We search 8 crystals that contain fluorine for a band gap of 12.841 eV, within 0.100 eV, calculating one candidate at a time with DSH in VASP 6.6.1. The calculations start from crystal structures that r2SCAN has already relaxed. The table lists the mean atomic mass of each candidate, which we already know.

| candidate | structure | mean atomic mass (u) |
|---|---|---|
| Na3TeF | Pm-3m | 43 |
| K3TeF | Pm-3m | 53 |
| CaF2 | fluorite | 26 |
| CaHgF4 | P4/nmm | 53 |
| Cs3TeF | Pm-3m | 109 |
| CaHgF4 | P4/mmm | 53 |
| HgF2 | fluorite | 80 |
| Rb3TeF | Pm-3m | 81 |

Earlier results on crystals that contain fluorine point to a trend: where the mean atomic mass is higher, the band gap is mostly smaller. This trend guides the choice. We start with CaHgF4 (P4/mmm), whose band gap comes out at 6.954 eV. The result falls short, so we pick CaF2, whose mean atomic mass is lower at 26 u. We obtain 12.886 eV. With this crystal the search is complete after two runs, since it is the one we are looking for.